**A target band gap among crystals of space group Pm**

The task is to find, among 11 crystals of space group Pm, a crystal whose band gap is 1.14 eV to within 0.10 eV. I run TPSS calculations in VASP for one candidate after another. Before these calculations, I relaxed the crystal structures with LDA.

For every candidate I already know the mean atomic mass, as the following table shows.

```
candidate    mean atomic mass (u)
Ta3NbO10                    56.84
Ge3Sn3N8                    49.01
YAlGa2N4                    38.92
Nb2W3C2N3                   80.34
Si3Ge3N8                    29.59
HfSi2N4                     41.53
Mg3Cd4HgSe8                 84.68
Zn2InAgSe4                  83.67
YAlGa2As4                   69.38
Ta3VO10                     53.84
Hf3Ge3N8                    61.82
```

Earlier results on crystals of space group Pm link a higher mean atomic mass to a smaller band gap in most cases, and I rely on that when picking candidates.

For Ta3NbO10, the first crystal I calculate, the result is 2.99 eV. The result lies above the target. Next I take Mg3Cd4HgSe8, with a higher mean atomic mass of 84.68 u, and obtain 1.12 eV. This crystal meets the requirement, so no further candidates need to be checked.